Finding the biaxial strain in the (10-10) plane that gives Fe3Sn (P6_3/mmc) a set density

The biaxial strain in the (10-10) plane is sought at which the density of Fe3Sn (P6_3/mmc) comes to 9.06 g/cm³ (tolerance 0.01 g/cm³). Method: PBEsol in the unnamed plane-wave code. Runs are possible only at -0.5, 0, +0.5 and +1 %.

The run at 0 % comes out at 9.01 g/cm³.

Stretching a crystal usually lowers its density. With the value too low, the search moves to -0.5 %, which gives 9.06 g/cm³. The result is close enough to 9.06 g/cm³, so the search is complete after two runs.